The question is which share of As replaced by P brings the volume per atom of BAs (wurtzite) to 11.694 Å³, within 0.100 Å³. It is answered with optB86b-vdW in VASP. Values are available at 0, 25, 50, 75 and 100 %. Other settings have no entries.

Run 1 is at 75 %. The result is 12.235 Å³. This is above the target, and the direction is not yet known. The next run is at 25 % and gives 13.318 Å³. A linear estimate places the target at about 100 %. So the next run is at 100 %, which gives 11.717 Å³. This is within the tolerance. The search ends here.